We want the strain along [001] under uniaxial stress at which the volume per atom of BN (zinc blende) reaches 5.93 Å³, within 0.01 Å³, and we find it with PET-MAD-S 1.6 calculations in UPET. The runs are limited to -1, 0, +1 and +2 %, and nothing in between.

At 0 %, our first calculation gives 5.85 Å³.

Right now we are too low. Here the physics helps: stretching a crystal usually gives it more volume. That points us to +2 %, which gives 5.93 Å³.

That falls inside the tolerance around the target, and we are done after two runs.